At what pressure does the density of Na2Se (antifluorite) come to 2.96 g/cm³, within 0.01 g/cm³? To answer this, we ran calculations with PBEsol in VASP 6.6.1 at a sequence of settings. The calculations could only be carried out at 0, 1, 2 and 3 GPa, so the answer has to be read from these settings.

The search opened with a run at 0 GPa, which gave 2.68 g/cm³.
The value obtained so far was too low, and since pressure raises the density, the search moved to 1 GPa, which gave 2.78 g/cm³.
The last two runs, joined by a straight line, point to about 2.8 GPa. At 3 GPa, the nearest setting we could use, the calculation gave 2.95 g/cm³.
That is close enough to the target of 2.96 g/cm³, and no further runs were needed.